I wanted to know at which biaxial strain in the (001) plane the band gap of CaSe (rock salt) would come to 1.811 eV, within 0.007 eV. This was worked out with PBEsol calculations in FLEUR MaX-R8.1. Runs were possible only at the settings -1.2, 0, +1.2 and +2.4 %, so the calculations were limited to these values.

The first run, at 0 %, gave 1.871 eV. The value was above the target. Since one run could not show the direction, a second run was made at +1.2 %, which gave 1.911 eV. A linear estimate from the last two runs put the target at about -1.8 %. The closest setting available was -1.2 %, and the run there gave 1.809 eV. Since this lay within the tolerance, no further runs were needed, and three runs had been made in total.